For Li2HfF6 (P-31m), the aim was to find the thickness of a film with (10-10) faces at which the mean nearest-neighbour distance came to 1.960 Å, to within 0.002 Å. This was done by calculations with PET-MAD-S 1.6, using UPET 0.3.1. Only the settings 4.3, 8.6, 12.9 and 17.2 Å were open to calculation.

At 17.2 Å, the first calculation yielded 1.969 Å. The first run used the extreme setting at one end of the available range, and its value was already too high. Only settings on one side of it could therefore bring the value down, and the next run used 8.6 Å, which gave 1.934 Å.

The target lay between the results at 8.6 Å and 17.2 Å, so the next run was made at 12.9 Å, between the two. It gave 1.960 Å. Since the value was within the tolerance, the search concluded, having required three runs in all.